### Screening crystals that contain tellurium for a target minimum direct gap

Here is how I searched 14 crystals that contain tellurium for a minimum direct gap of 0.489 eV, within 0.080 eV. The runs used LDA in GPAW, one candidate at a time. The structures were relaxed with PBEsol before these calculations.

For guidance I used the mean atomic mass, which is known for all of them:

```
candidate,mean atomic mass (u)
GeSnTe2 (R-3m),112
YAgTeS (R3m),89
Ca2TeSe (R3m),72
Zn4Te3Se (P-4m2),90
MgCdTe2 (P3m1),98
SnPb2Te2Se (P-3m1),145
Ge2SnTe3 (P-3m1),108
KLiMgTe2 (I-4m2),65
Pb4TeSe2S (Cm),143
Zn5Te4Se (I-4),92
Mg3Te2S (I-4m2),60
Li2Ga2TeSe3 (C2),65
Sn3TeSe5 (P31m),98
MgZn2CdTe4 (Pm),97
```

Earlier results help here. For crystals that contain tellurium, those with a higher mean atomic mass mostly show a smaller minimum direct gap. So the mean atomic mass guides the search.

1. The first run was for GeSnTe2. It gave a minimum direct gap of 0.203 eV.
2. That is too low, so I picked a crystal with a lower mean atomic mass: Sn3TeSe5, at 98 u. It gave 0.529 eV.

That matches 0.489 eV within the tolerance. This is the one. It took two runs.